For TaNbC2 (P-6m2), the share of Nb replaced by W was sought at which the mean nearest-neighbour distance equalled 2.2275 Å to within 0.0020 Å. The mean nearest-neighbour distance was calculated with PBEsol using Quantum ESPRESSO. No settings other than 0, 33.3, 66.7 and 100 % could be used for the runs.

At 66.7 %, the initial calculation yielded 2.2170 Å. The value was below the target. To establish the direction of change, a second run was made at 33.3 %, and it gave 2.2281 Å.

This value satisfied the tolerance set for the target, and the search finished after two runs in total. From interpolation between the results, the value of 2.2275 Å itself would be obtained at roughly 35.1 %.